## Search over pressure for a target volume per atom of K2Sr8Si3S5 (Fmm2)

Goal: a volume per atom of 30.0 Å³ (tolerance 0.1 Å³) for K2Sr8Si3S5 (Fmm2), by adjusting the pressure. Method: PBE in VASP 6.6.1. In this setup, runs are possible only at 0, 0.5, 1 and 1.5 GPa.

At 0 GPa, the first result was 30.6 Å³. The last value was too high. Because pressure lowers the volume per atom, I chose 1 GPa for the next run, and it gave 29.3 Å³. A straight line through the last two runs reaches the target at about 0.46 GPa. The nearest available setting is 0.5 GPa, which gave 30.0 Å³. The result lies within the tolerance of the target, so no further runs are needed.